We searched 13 crystals of two elements for a crystal whose elastic constant C13 equals 59 GPa to within 4 GPa, calculating one candidate at a time with PW91 in VASP. Previously calculated values of the mean nearest-neighbour distance for the candidates are summarised below.

| candidate | mean nearest-neighbour distance (Å) |
|---|---|
| InN (wurtzite) | 2.1837 |
| ScSe (NiAs type) | 2.7542 |
| Nb3W (P4/mmm) | 2.8415 |
| SiGe5 (P-3m1) | 2.4645 |
| Bi5Sb3 (R3m) | 3.0452 |
| ScTe (NiAs type) | 2.9552 |
| GeTe (R3m) | 2.8593 |
| AlAs (wurtzite) | 2.4787 |
| GaAs (wurtzite) | 2.4843 |
| GeSe (R3m) | 2.6803 |
| CrSi2 (P6_222) | 2.4760 |
| SiSn5 (P-3m1) | 2.7566 |
| NaBi (P4/mmm) | 3.4472 |

Earlier results for crystals of two elements showed that those with a larger mean nearest-neighbour distance mostly had a lower elastic constant C13. This guided the choice of candidates. The search began with NaBi, which gave 14 GPa. The next candidate, Bi5Sb3, was chosen for its smaller mean nearest-neighbour distance of 3.0452 Å, because the previous value was too low. It gave 21 GPa. The result was too low, so a crystal with a smaller mean nearest-neighbour distance was chosen next: ScSe, with a mean nearest-neighbour distance of 2.7542 Å. It gave 67 GPa. A linear estimate from the two most recent results put the target near a mean nearest-neighbour distance of 2.8048 Å. The closest remaining candidate was Nb3W, with 2.8415 Å, which yielded 153 GPa. The result for Nb3W moved away from the target, against the rule of thumb, so the mean nearest-neighbour distance did not determine the outcome by itself. The search continued. As the last result was too high, the search moved to a larger mean nearest-neighbour distance and took ScTe (2.9552 Å), giving 59 GPa. This crystal met the requirement, and the search ended after five runs.